The question is at which biaxial strain in the (110) plane the mean nearest-neighbour distance of AgPt3 (Cu3Au type) reaches 2.7318 Å, within 0.0020 Å. Calculations with LDA in VASP 6.6.1 answer it. Calculations can be performed at 0, +0.5, +1 and +1.5 % and at no other setting.

The search starts at 0 %. The result is 2.7700 Å.

The first run used a setting at one end of the range. Its result was too high. Only settings on one side now remain. The next run uses +1 %. It gives 2.7433 Å.

A linear estimate from the last two runs gives about +1.43 %. The closest setting available is +1.5 %. The run there gives 2.7315 Å.

This lies within the tolerance. The search ends after three runs.

The table below lists all runs described above, in the order in which they were made.

```
strain (%)  mean nearest-neighbour distance (Å)
0                                        2.7700
1                                        2.7433
1.5                                      2.7315
```